# Selecting from crystals that contain antimony by estimated Vickers hardness

The aim is to find, among 9 crystals that contain antimony, one with an estimated Vickers hardness of 3.7 GPa (tolerance 0.1 GPa). Each candidate is calculated in turn with PET-MAD-S 1.6 in UPET 0.3.1. The formation energy of each candidate is known from earlier calculations and listed below.

| candidate | structure | formation energy (eV/atom) |
|---|---|---|
| Ga4SbAsP2 | Pmm2 | -0.383 |
| Al4In2SbAs3P2 | Cm | -0.477 |
| Al3InSbP3 | Pmm2 | -0.475 |
| Ga3InSb2P2 | R3m | -0.286 |
| InSb | zinc blende | -0.240 |
| Al5GaSb6 | P31m | -0.247 |
| InBSb2 | P-4m2 | 0.287 |
| AlGaInSb3 | P3m1 | -0.218 |
| GaIn2Sb2P | Cm | -0.264 |

Among crystals that contain antimony, a higher formation energy has mostly gone with a lower estimated Vickers hardness in earlier results. The choice follows this. First up is Ga3InSb2P2: 5.0 GPa. Above the target, hence AlGaInSb3 next, whose formation energy of -0.218 eV/atom is higher. Result: 3.7 GPa. The target, 3.7 GPa, is met within tolerance, so the search ends with this crystal after two runs.